# Finding a target band gap among crystals that contain fluorine

Which of these 8 crystals that contain fluorine reaches a band gap of 0.90 eV within 0.10 eV? Running them in turn with optB88-vdW in CP2K. Relaxation was done separately, with r2SCAN. Each candidate's mean atomic mass is already available. Here it is.

| candidate | structure | mean atomic mass (u) |
|---|---|---|
| BaTeF6 | Fdd2 | 47.36 |
| Tl2SnPbF6 | P4/mmm | 84.87 |
| Cs2RbBiF6 | Fm-3m | 67.43 |
| Cs7KF8 | Fm-3m | 70.09 |
| KF | rock salt | 29.05 |
| Cs2SnPbF6 | P4/mmm | 70.57 |
| Rb2SnPbF6 | P4/mmm | 61.08 |
| K2SnPbF6 | P4/mmm | 51.81 |

Among crystals that contain fluorine, earlier results link a higher mean atomic mass to a smaller band gap in most cases. The choice follows this. BaTeF6 first. Result: 5.22 eV. The value is too high. With a higher mean atomic mass of 84.87 u, Tl2SnPbF6 is next and gives 0.92 eV. This crystal is the one we wanted. Search done after two runs.